Among 12 crystals that contain cobalt, which one has a Debye temperature close to 450.16 K? We accept anything within 10.00 K. Each run is a SevenNet-l3i5 calculation in SevenNet 0.13.0. Before any run, we have the mean atomic mass of each candidate. It is listed below.

| candidate | mean atomic mass (u) |
|---|---|
| Sc2NbCoO6 (C2/m) | 33.77 |
| CoRhIr2 (C2/m) | 136.57 |
| Ti3NbCo8 (R3m) | 59.00 |
| Li4VMnCo2P4 (I-42m) | 31.28 |
| V2CoNiSiGe (I2_12_12_1) | 53.37 |
| FeCo7 (P-6m2) | 58.55 |
| CoPdSO (R3m) | 53.35 |
| Ba2CoNiSe4 (P4mm) | 88.52 |
| Co6NiPd (Pmm2) | 64.84 |
| Co2O3 (R-3c) | 33.17 |
| CoCuSn8 (C222) | 107.22 |
| NdCoNi2B4 (Pm) | 45.47 |

Earlier results give us a hint for crystals that contain cobalt. Those with a higher mean atomic mass mostly have a lower Debye temperature. We let this guide the choice.

We start with CoCuSn8. The result is 134.12 K.

Below target. We go to Li4VMnCo2P4, with its lower mean atomic mass of 31.28 u, and get 454.36 K.

This is close enough to 450.16 K. So this crystal is the one we wanted.